This search identifies, among 14 crystals of space group Cmcm, a crystal whose volume per atom equals 12.631 Å³ within 0.600 Å³, calculating one candidate at a time (PBE, Quantum ESPRESSO 7.5).

Already known for all candidates is the mean atomic mass, shown below.

| candidate | mean atomic mass (u) |
|---|---|
| SrCuBiS3 | 76.1 |
| Ca2Ag7 | 92.8 |
| SrPbO3 | 68.6 |
| SrCuBiO3 | 68.0 |
| MgTi2O4 | 26.3 |
| HfPt | 186.8 |
| SrRuO3 | 47.3 |
| PbBiClO2 | 96.7 |
| MgSeO4 | 27.9 |
| K4As3 | 54.5 |
| ZrSiH3 | 24.5 |
| Pd3Mo2 | 102.2 |
| SrBiBrO2 | 81.7 |
| SrCuBiSe3 | 99.5 |

For crystals of space group Cmcm, earlier results link a higher mean atomic mass mostly to a larger volume per atom. This guides the selection.

First, SrBiBrO2 is calculated: 22.068 Å³.

To lower the result, the next candidate has a lower mean atomic mass: ZrSiH3 at 24.5 u, yielding 9.773 Å³.

From a straight line through the last two points, the target lies at a mean atomic mass near 37.8 u. We calculate SrRuO3 (47.3 u) and obtain 12.340 Å³.

With this result, the crystal matching 12.631 Å³ is found.